Setting the mean nearest-neighbour distance of BaZrAl2O6 (R32) by varying the pressure

We search for the pressure at which the mean nearest-neighbour distance of BaZrAl2O6 (R32) equals 1.9767 Å within 0.0020 Å, using PBE in GPAW 26.7.0. Runs can only be done at 0, 4, 8 and 12 GPa. Nothing in between is available.

We start at 0 GPa and obtain 2.0165 Å. We know that pressure usually brings the atoms closer together. With the value so far too high, the next setting to try is 8 GPa. It gives 1.9894 Å. The linear estimate from the last two runs puts the target near 11.7 GPa. We run at 12 GPa, the closest setting, and obtain 1.9778 Å. This meets the tolerance, which ends the search after three runs.